**Screening crystals of space group I-42d for a wanted band gap**

Out of 8 crystals of space group I-42d, we want the one with a band gap of 4.9 eV within 0.1 eV. The band gap comes from r2SCAN+rVV10 calculations in VASP 6.6.1, done candidate by candidate. The crystal structures were relaxed beforehand with PBEsol, not with the method used for these values.

For every candidate we already know the mean atomic mass. It is listed below.

```
candidate,mean atomic mass (u)
GaAgTe2,108.2
MgCdSe2,73.7
Y2AsPO8,34.3
GaAlP2,39.7
MgGeP2,39.7
MgCdS2,50.2
SnSe2,92.2
MgCdTe2,98.0
```

Earlier results tell us that for crystals of space group I-42d, the band gap is mostly smaller when the mean atomic mass is higher. That guides the choice here.

We begin with MgCdSe2 and obtain 2.1 eV. Since we fell short, we look for a lower mean atomic mass. GaAlP2, at 39.7 u, gives 1.9 eV. The result for GaAlP2 moved away from the target, against the rule of thumb, so the mean atomic mass is not all that counts. We carry on with the search. To bring the value up we choose a lower mean atomic mass: Y2AsPO8 has 34.3 u and gives 4.9 eV. That is close enough to 4.9 eV, and this crystal is the one we were after.